**Finding the biaxial strain in the (001) plane at which SnO2 (rutile) reaches a target density**

Using rigid-ion Morse in LAMMPS, we search for the biaxial strain in the (001) plane at which the density of SnO2 (rutile) equals 6.783 g/cm³ to within 0.010 g/cm³. We should keep in mind that runs are possible only at 0, +1, +2 and +3 %.

Starting at 0 %, we obtain 6.971 g/cm³. We know that stretching a crystal usually lowers its density. With the current value too high, this points us toward +1 %, and the run there gives 6.875 g/cm³. Fitting a straight line to the last two points, we expect the target at about +2.0 %, so the next run is at +2 %, the nearest available setting. It yields 6.779 g/cm³. Since this is within the tolerance of the target, the search ends at this point.